## Finding the pressure at which CdS (zinc blende) reaches the wanted minimum direct gap

Using PBEsol in Quantum ESPRESSO, I looked for the pressure that brings the minimum direct gap of CdS (zinc blende) to 1.03 eV, to within 0.01 eV. I should say that runs are possible at 0, 2, 4, 6 and 8 GPa and at nothing in between.

I started at 8 GPa, which gave 1.16 eV. The first run was at one end of the available settings, and its result came out too high. That leaves only the settings on one side, so the next run used 6 GPa, which gives 1.12 eV. Going by a straight line through the last two points, the target should be reached near 1.5 GPa. The nearest available setting, 2 GPa, gave 1.03 eV. That meets the target within the tolerance, so there was no need to go further. In all, the search used three runs.

For reference, this is the full list of runs, in the same order as they were carried out.

```
pressure (GPa)	minimum direct gap (eV)
8	1.16
6	1.12
2	1.03
```